# Screening crystals of space group R32 by minimum direct gap

Among 13 crystals of space group R32, we look for a minimum direct gap of 4.1 eV within 0.2 eV, computing each candidate with G0W0@PBE in VASP. A relaxation with PBEsol precedes these calculations and fixes the structures. The following table gives the known mean atomic mass of each candidate:

\begin{tabular}{lr}
\hline
candidate & mean atomic mass (u) \\
\hline
KLiBi2O6 & 56 \\
LaScAl2O6 & 33 \\
LaYAl2O6 & 38 \\
KTa2AgO6 & 60 \\
ScGaO3 & 33 \\
YAlO3 & 33 \\
KBe2BO3F2 & 17 \\
LaAl2InO6 & 40 \\
YScO3 & 36 \\
ScAlO3 & 24 \\
NaLiBi2O6 & 54 \\
AlInO3 & 38 \\
YInO3 & 50 \\
\hline
\end{tabular}

Among crystals of space group R32, a higher mean atomic mass has mostly gone together with a smaller minimum direct gap in earlier results, and the search makes use of this.

1. We start with LaYAl2O6. The calculation gives 6.9 eV.
2. The result lies above the target. We move to a higher mean atomic mass and choose NaLiBi2O6 (54 u), which yields 1.2 eV.
3. The last two results define a line that meets the target at a mean atomic mass of roughly 46 u. We choose YInO3, with 50 u, and get 4.2 eV.

This crystal is the one the search looks for, and the search ends after three runs.